## Adjusting the uniaxial stress of ZrTiO4 (Pmma) by strain along [010] under uniaxial stress

The question for ZrTiO4 (Pmma) is at which strain along [010] under uniaxial stress its uniaxial stress reaches -1.83 GPa, within 0.30 GPa. We answer it with PBEsol calculations in VASP. The calculations can only be run at the following settings: -1.5, -0.75, +0.75 and +1.5 %.

The first run, at +0.75 %, gives 1.73 GPa. As more stretching needs more tensile stress, and the present value is too high, the search moves towards -0.75 %. With this setting we obtain -1.75 GPa. This result is close enough to the target of -1.83 GPa, and the search stops after two runs.